# Search of crystals that contain aluminium for a target Young's modulus

Among 9 crystals that contain aluminium, one with a Young's modulus of 143.66 GPa, within 6.00 GPa, is sought. Calculations use r2SCAN in VASP 6.6.1, one candidate per run. For each candidate, formation energy is already available from earlier calculations:

| candidate | formation energy (eV/atom) |
|---|---|
| AlP (WC type) | -0.1327 |
| LaAlPbO4 (I4mm) | -2.8660 |
| Al2Au (antifluorite) | -0.4930 |
| Al2Ru (Cmcm) | -0.6955 |
| AlNiCuIr (Pmmm) | -0.4247 |
| ZrAlCu2 (Heusler) | -0.3933 |
| AlAgHg2Te4 (I-42m) | -0.3150 |
| Al3GaSb4 (P-43m) | -0.2471 |
| Al4SeCN2 (I-42m) | -0.9241 |

Among crystals that contain aluminium, formation energy and Young's modulus mostly move in opposite directions in earlier results: a higher formation energy goes with a lower Young's modulus. The search uses this.

Candidate 1: AlNiCuIr. Result: 232.97 GPa. Since the value exceeds the target, AlP is chosen next for its higher formation energy of -0.1327 eV/atom. Result: 88.28 GPa. Joining the last two results by a straight line gives a formation energy of roughly -0.2445 eV/atom for the target. The closest candidate left is Al3GaSb4, with -0.2471 eV/atom. It gives 81.81 GPa. Against the rule of thumb, Al3GaSb4 moved the result away from the target. The formation energy does not determine the outcome alone. The search goes on. Since the value falls short of the target, ZrAlCu2 is chosen next for its lower formation energy of -0.3933 eV/atom. Result: 144.17 GPa. This crystal meets the target of 143.66 GPa within tolerance. The search ends after four runs.